Calculations with PET-OMat-S in UPET 0.3.1 were used to find the biaxial strain in the (100) plane that brings the volume per atom of Cd2SeS (C2/m) to 22.82 Å³ within 0.04 Å³. Calculations are available only at -1.5, -0.75, 0, +0.75 and +1.5 %.

Starting at 0 %, the calculation gives 22.36 Å³.

Because stretching a crystal usually gives it more volume and the present value is too low, setting +1.5 % was taken next. It gave 22.83 Å³.

This value lies within the tolerance of the target, and the search stops here.